Question: at which pressure does the density of Al4CuRh (P4/mmm) reach 4.76 g/cm³, within 0.02 g/cm³? Calculations with PET-OMat-S in UPET 0.3.1 answer it. Only the settings 0, 2.5, 5 and 10 GPa are available for runs.

First run: 10 GPa, giving 4.93 g/cm³. 5 GPa is chosen next, because the value is too high and pressure raises the density. It gives 4.75 g/cm³. This matches the target of 4.76 g/cm³ within the tolerance, so the search ends after two runs. For exactly 4.76 g/cm³, interpolation between runs gives about 5.28 GPa.